Using PBE in the unnamed plane-wave code, I searched for the share of Cr replaced by Fe that brings the net spin moment per atom of Cr3InCl4O4 (single layer) to 0.802 μB, within 0.030 μB. Runs can be done at 0, 33.3, 66.7 and 100 % and at no other setting.

The search began at 100 %, with a result of 1.145 μB.

My first run used a setting at one end of the available range, and its value was already too high. That left only the settings on one side, so I ran 33.3 % next, which gave 0.886 μB.

Following a straight line through the last two runs leads to about 12 %. The nearest available setting, 0 %, gave 0.750 μB.

This search ended without a match. 0 % and 33.3 % are next to each other among the available settings, and their results enclose 0.802 μB, yet both fall outside the tolerance. I record 0 % as the closest, with 0.750 μB. Interpolating linearly between them puts the target at about 13 %.